Calculations with GLLB-SC in GPAW, carried out for one candidate at a time, are used to find which of 9 crystals that contain calcium has an effective electron mass of 0.24 mₑ within 0.04 mₑ. The calculations start from structures that had already been relaxed with PBEsol.

The minimum direct gap of every candidate is known from earlier calculations and is given in the following table.

```
candidate                  minimum direct gap (eV)
CaZnTeSe (P3m1)                                2.5
Sr2CaMoO6 (Fm-3m)                              4.2
Ca2PCl (P3m1)                                  4.0
CsCaH3 (cubic perovskite)                      6.5
CaMg2Bi2 (P-3m1)                               1.4
Ca2PbF6 (P-3m1)                                7.8
CaMg3H8 (Immm)                                 6.4
Ca4Sb2O (I4/mmm)                               2.4
Ca3BiN (Pm-3m)                                 1.6
```

In earlier work on crystals that contain calcium, crystals with a larger minimum direct gap were mostly found to have a larger effective electron mass. The search uses this tendency to select candidates. Calculated first, CaMg2Bi2 has an effective electron mass of 0.07 mₑ. This is too low, so a crystal with a larger minimum direct gap is taken next: Ca4Sb2O, whose minimum direct gap is 2.4 eV. It gives 0.26 mₑ. The result matches the target of 0.24 mₑ within the tolerance, so this is the crystal that was looked for.